**Searching crystals that contain titanium for a target degree of spin polarisation near the Fermi level**

The aim is to find, among 10 crystals that contain titanium, a crystal whose degree of spin polarisation near the Fermi level comes to 33.11 % within 2.00 %. The degree of spin polarisation near the Fermi level of one candidate at a time is calculated with WC in FLEUR. The crystal structures used here had already been relaxed with r2SCAN before these calculations were run.

The following table lists the candidates together with their mean atomic masses, which were available beforehand.

\begin{tabular}{lrr}
\hline
candidate & structure & mean atomic mass (u) \\
\hline
TiHg & P4/nmm & 124.23 \\
La2TiCoO6 & Fm-3m & 48.06 \\
TiCu7 & Fm-3m & 61.59 \\
Ti2Nb2Cu5Ag & P4mm & 70.71 \\
Ba2TiRuO6 & P4/mmm & 51.96 \\
Ti2Cu5AgMo2 & P4mm & 71.32 \\
Ti2Cu5AgW2 & P4mm & 88.90 \\
Ti3VN4 & Pm-3m & 31.32 \\
Ti2Ta2Cu5Ag & P4mm & 88.32 \\
TiCo & CsCl type & 53.40 \\
\hline
\end{tabular}

For crystals that contain titanium, earlier results show that the mean atomic mass and the degree of spin polarisation near the Fermi level mostly move in opposite directions, with a higher mean atomic mass usually meaning a lower degree of spin polarisation near the Fermi level. This pattern guided which candidates were tried. The search starts with Ti2Nb2Cu5Ag, whose degree of spin polarisation near the Fermi level comes out at 0.99 %. Since the value lies below the target, the search moves to a lower mean atomic mass and takes La2TiCoO6 (48.06 u), which yields 98.21 %. A straight line through the last two results puts the target at a mean atomic mass of about 63.23 u. Of the candidates left, TiCu7 comes closest, with 61.59 u, and gives 53.12 %. The search ended after three runs without a match. Taken together, the results so far and the rule that guided the search point to a crystal with a mean atomic mass between 61.59 u and 70.71 u, but none of the untried candidates falls in that range. The closest result was that of TiCu7, at 53.12 %.